### Selection of crystals of space group P3m1 by mean nearest-neighbour distance

The search seeks, among 15 crystals of space group P3m1, one with a mean nearest-neighbour distance of 2.2845 Å to within 0.0200 Å, calculating each candidate in turn with PBEsol in the unnamed code. For each candidate the mean atomic mass is known beforehand:

```
candidate    mean atomic mass (u)
HfTaCN                       96.4
In4SbAs2P                    95.2
BeCd5Se3S3                   75.3
Mg2Zn3CdO6                   37.8
TiCuAg                       73.1
Ga3Sb2P                      80.6
AlIn2Sb2P                    88.5
Ni3Cu3SeS5                   50.5
GaInAsN                      68.4
HfNbSi                       99.8
WMoGeC                       91.1
AlCuIrRu                     96.0
MgCd5Te6                    112.7
Ti2CoNi2Si4                  42.7
TiTaSi2C4                    41.6
```

Candidates are selected according to a trend among crystals of space group P3m1: earlier results show that a higher mean atomic mass mostly goes with a larger mean nearest-neighbour distance.

Mg2Zn3CdO6 is taken first and gives 2.1400 Å. To raise the result, Ni3Cu3SeS5, with a higher mean atomic mass of 50.5 u, is calculated next: 2.2003 Å. From the last two results, a linear estimate gives a mean atomic mass of about 68.2 u. The closest candidate left is GaInAsN (68.4 u), which gives 2.2357 Å. The last two results, joined by a straight line, point to a mean atomic mass near 93.1 u. Among those left, WMoGeC at 91.1 u is closest, and it gives 2.2928 Å. This meets the target of 2.2845 Å within the tolerance, so the crystal is the one looked for.